**Selecting from crystals of three elements by volume per atom**

Among 11 crystals of three elements, a crystal with a volume per atom of 22.0 Å³, within 0.5 Å³, is sought. The candidates are calculated individually with PBE+D3(BJ) in VASP 6.6.1.

For all candidates, the mean atomic mass is available in advance, as follows.

```
candidate  structure  mean atomic mass (u)
AlB2N3         P-3m1                    15
CaHg2Sb2      I4/mmm                   137
TiBr3Cl           P2                    65
GeSeS          P-3m1                    61
Mg2BrCl3          Cm                    39
LaScTe3         P3m1                   113
BiSI            Pnma                   123
Re4Se3S5          Pm                    95
LuIO          P4/nmm                   106
Ag5I2F3         Immm                    85
BiSb3Te6         R3m                   134
```

Among crystals of three elements, a higher mean atomic mass has in earlier results mostly gone together with a larger volume per atom. The search makes use of this tendency. The search starts with BiSI, and the result is 29.9 Å³. The value lies above the target. Moving to a lower mean atomic mass, the next choice is Ag5I2F3 (mean atomic mass: 85 u), with the result 19.2 Å³. On a linear estimate from the last two results, a mean atomic mass of roughly 95 u is required. The nearest remaining candidate is Re4Se3S5, at 95 u, which yields 18.3 Å³. Against expectation, Re4Se3S5 gives a value further from the target. Mean atomic mass evidently does not decide the outcome alone, and the search proceeds. Being too low, the last result points to a higher mean atomic mass. LaScTe3, with 113 u, is calculated next and gives 37.9 Å³. A linear estimate places the target at a mean atomic mass of about 98 u. The closest remaining choice, LuIO with 106 u, returns 22.1 Å³. This candidate satisfies the target within the tolerance, which completes the search after five runs.